We want the biaxial strain in the (001) plane at which BaTiO3 (P4mm) has a volume per atom of 12.82 Å³, give or take 0.01 Å³. To find it we run PBEsol calculations with Quantum ESPRESSO. What we have to work with is a fixed set of settings, namely -1.5, -0.75, 0, +0.75 and +1.5 %.

Beginning at 0 %, the result is 12.75 Å³. What we have so far is too low. Physics helps here: stretching a crystal usually gives it more volume. Following that, the next setting is +0.75 %, and it gives 12.82 Å³. That meets the target. At +0.75 % we have 12.82 Å³, and it took two runs to get there.